# Locating the pressure at which AgIrW2 (Pmm2) reaches a target mean nearest-neighbour distance

This section describes a search: at which pressure does the mean nearest-neighbour distance of AgIrW2 (Pmm2) come to 2.7200 Å, within 0.0020 Å? The calculations were done with MACE-MPA-0, using MACE 0.3.16. Keep in mind that calculations can be run only at 0, 3, 6 and 12 GPa, so the answer has to be one of these settings.

The search begins at 0 GPa, with a result of 2.7529 Å. The result so far is too high, and pressure usually brings the atoms closer together. On that basis the search continues with 6 GPa, which returns 2.7350 Å. From the last two runs, a linear estimate gives about 11.0 GPa. At 12 GPa, the nearest available setting, the result is 2.7198 Å. Since this is within the tolerance, we stop here.

The table below lists all of the runs described above, in the order in which they were made.

```
pressure (GPa)  mean nearest-neighbour distance (Å)
0                                            2.7529
6                                            2.7350
12                                           2.7198
```